Using Quantum ESPRESSO and PBEsol, we look for the biaxial strain in the (001) plane at which the calculated band gap of SiSn3O8 (Immm) equals 1.138 eV, allowing a deviation of 0.020 eV. Only 0, +0.75, +1.5 and +2.25 % are available as settings for the runs, and any answer must be chosen from among them.

As a starting point we take +2.25 %, and the result is 1.003 eV. Run one took an extreme setting and fell short. Settings on one side are all that is left. Trying +1.5 % gives 1.137 eV. Since the value now falls within the tolerance, no further runs are needed, and the search finishes after two runs.